Candidate search for a specified band gap among crystals that contain potassium

Calculations with HSE06@PBE in GPAW 26.7.0 were run on one candidate at a time to find which of 10 crystals that contain potassium had a band gap of 4.452 eV, within 0.200 eV. Structural relaxation had been done earlier with r2SCAN, and those structures were used as input.

The candidates and their known mean atomic mass were as follows.

```
candidate         mean atomic mass (u)
K6Br4O (R-3c)                    51.84
K5NaTe3 (P-62m)                  66.81
K3NaSe2O6 (P-3)                  32.85
KSrGeO3F (P-6m2)                 38.05
K6TaNbSe8 (R3)                   71.26
KMgBi (P4/nmm)                   90.79
K3AuGe4 (Pmmn)                   75.60
RbKS3 (Cmc2_1)                   44.15
KTaO3 (R-3)                      53.61
KNaCl2 (P4/mmm)                  33.25
```

Among crystals that contain potassium, a higher mean atomic mass had mostly gone with a smaller band gap in earlier results, and the choice was guided by this.

The search began with K6Br4O, whose band gap came out as 3.247 eV.

The value was too low. The search moved to a lower mean atomic mass with RbKS3 (44.15 u), which gave 2.392 eV.

RbKS3 went against the expected trend, moving the result away from the target. Since mean atomic mass did not account for this alone, the search continued. Since the last result fell short of the target, KNaCl2 was tried next, as its mean atomic mass of 33.25 u was lower. It gave 6.067 eV.

A straight line through the last two results gave about 38.04 u for the mean atomic mass at the target. The candidate left closest to this was KSrGeO3F, at 38.05 u, and it gave 4.471 eV.

The target was met by KSrGeO3F, at 4.471 eV, after four runs in total.